Here the question is at which pressure the mean nearest-neighbour distance of YNiSb (half-Heusler) comes to 2.6843 Å (within 0.0020 Å). Calculations with PBEsol in Quantum ESPRESSO 7.5 provide the answer. Runs are available at 0, 1.5, 3 and 4.5 GPa and at no other settings.

Beginning at 0 GPa, we find 2.7161 Å. The value so far is too high. Since pressure usually brings the atoms closer together, the next run moved to 3 GPa, which gave 2.6911 Å. Following a straight line through the two most recent runs, we expect the target around 3.8 GPa. At 4.5 GPa, the nearest available setting, we obtain 2.6797 Å. The search ends without a match. Settings 3 GPa and 4.5 GPa are neighbours, and their results bracket the target of 2.6843 Å without either falling within the tolerance. The closest is 4.5 GPa, with 2.6797 Å. Interpolating linearly between them puts the target at roughly 3.9 GPa.